We want to find the biaxial strain in the (0001) plane at which AuGe2SbTe5 (P3m1) has a strain normal to the plane of -1.186 %, give or take 0.300 %. The runs use rev-vdW-DF2 in Quantum ESPRESSO. We can run the calculation at -2, -1, +1 and +2 %, and at no other setting.

The search begins at -2 %, with a result of 2.963 %.

The result so far is too high, and a crystal that is stretched in a plane usually gets thinner across it. On that basis the search continues with +1 %, which returns -1.179 %. This is within the tolerance, so the search ends here.